**Search for a specified maximum zone-centre phonon frequency without LO shift among crystals that contain vanadium**

The task is to identify which of 10 crystals that contain vanadium has a maximum zone-centre phonon frequency without LO shift of 487.79 cm⁻¹, within 20.00 cm⁻¹. The maximum zone-centre phonon frequency without LO shift is calculated for one candidate at a time with PET-MAD-S 1.6 in UPET.

The candidates and their volume per atom, as obtained in earlier calculations, are listed in the table below.

| candidate | structure | volume per atom (Å³) |
|---|---|---|
| ZrVSiGe | Pm | 15.983 |
| VC | rock salt | 8.898 |
| NbVGa6 | C2/m | 15.034 |
| Ta5VC6 | C2/m | 10.781 |
| TiVC | R3m | 11.985 |
| Nb7V | I4/mmm | 17.662 |
| MgV3Cu3Pd | P4mm | 13.555 |
| TiVC2 | Pmmm | 10.188 |
| VSi2 | Fddd | 12.374 |
| Ti3VSi8 | Amm2 | 13.735 |

Within crystals that contain vanadium, earlier results show a lower maximum zone-centre phonon frequency without LO shift for most of those with a larger volume per atom. This serves as a guide in choosing among the candidates.

The search begins with NbVGa6. Its maximum zone-centre phonon frequency without LO shift is calculated as 251.17 cm⁻¹.

Since the result falls short of the target, the next candidate should have a smaller volume per atom. This is Ta5VC6 (10.781 Å³), which gives 684.37 cm⁻¹.

Using a linear estimate from the last two results, the target corresponds to a volume per atom of about 12.711 Å³. VSi2 is closest with 12.374 Å³, and its calculation yields 491.10 cm⁻¹.

The crystal sought has thus been found after three runs.